**Finding the strain along [0001] under uniaxial stress that gives CaLu2ZrCu4 (R-3m) a target volume per atom**

We want the volume per atom of CaLu2ZrCu4 (R-3m) to come to 19.59 Å³, give or take 0.02 Å³, and we look for the strain along [0001] under uniaxial stress that does this. Each run is a PBE calculation in GPAW 26.7.0. We can only run the calculation at the following settings: -1.5, -0.75, 0, +0.75 and +1.5 %.

The first run, at 0 %, gives 19.67 Å³. So far the result is too high. We know that stretching a crystal usually gives it more volume, and this tells us which side to move to. The next setting is −1.5 %, and it gives 19.52 Å³.

From the last two runs, a straight line suggests −0.80 %. We take the nearest available setting, −0.75 %, and obtain 19.59 Å³. This is close enough to 19.59 Å³, so the search is complete after three runs.